Calculations with r2SCAN+D3(BJ)-ATM in the unnamed code are used to find the strain along [010] under uniaxial stress for which LiSiNO (Pca2_1) attains a minimum direct gap of 6.392 eV, to within 0.010 eV. The settings considered here are restricted to -3.6, -2.4, -1.2 and 0 %.

An initial run is made at −1.2 % and results in 6.475 eV. The value is too high. To determine which way the setting should be changed, a further run is performed at −3.6 %, which gives 6.624 eV. A straight line through the last two runs reaches the target at about +0.1 %. The nearest available setting, 0 %, gives 6.387 eV. The target is thus reached within the tolerance, and the search was completed after three runs.